This search determines the pressure that gives CaSn2PbO6 (P4/mmm) a density of 7.253 g/cm³ within 0.040 g/cm³. Each run is a PET-OMat-S calculation in UPET. Results can be obtained for 0, 5, 10, 15 and 20 GPa, and for no setting in between or beyond.

The search begins at 20 GPa, which gives 7.801 g/cm³.
So far the result is too high. It is known that pressure raises the density. This points to 15 GPa as the next setting, and it gives 7.628 g/cm³.
The last two runs define a straight line that meets the target at about 4.2 GPa. Running at the nearest available setting, 5 GPa, gives 7.238 g/cm³.
This run is within the tolerance. No further settings are tried.